Choice of thickness of a film with (101) faces for a target maximum atomic spin moment of CrSb2 (I4/mcm)

The aim is to find the thickness of a film with (101) faces at which the maximum atomic spin moment of CrSb2 (I4/mcm) reaches 3.472 μB, within 0.010 μB. Calculations with r2SCAN in the unnamed code are used. The calculations use structures relaxed with PBE. Results can be obtained for 4.3, 6.5, 8.6 and 10.8 Å, but not for intermediate or other settings.

At 4.3 Å, the first run yields 3.938 μB. With the value of the first run too high at the extreme setting, the search can proceed in one direction only. It continues with 8.6 Å, giving 3.437 μB. The target lies between the results at 4.3 Å and 8.6 Å, so 6.5 Å is tried next. It gives 3.465 μB. This lies within the tolerance, and the search is complete.

All runs so far, in chronological order:

```
thickness (Å)  max. spin moment of an atom (μB)
4.3                                       3.938
8.6                                       3.437
6.5                                       3.465
```